The aim is to find the biaxial strain in the (001) plane that gives WMoSe2S2 (Pm) an in-plane stress of 3.2 GPa, to within 0.8 GPa. We run calculations with r2SCAN+D3(BJ) in VASP 6.6.1 to find it. Only the following settings are possible for the runs: -3, -1.5, +1.5 and +3 %.

At +3 %, the first run gives 7.2 GPa. The value so far is too high. We know that more stretching needs more tensile stress. So the next run used -1.5 %. It gave -4.2 GPa.

We draw a straight line through the last two results. It meets the target at about +1.4 %. So we run at +1.5 %, the closest available setting, and get 3.8 GPa. This is within the tolerance of the target, so the search ends.

The next table shows every run in the order it was done.

| strain (%) | in-plane stress (GPa) |
|---|---|
| 3 | 7.2 |
| -1.5 | -4.2 |
| 1.5 | 3.8 |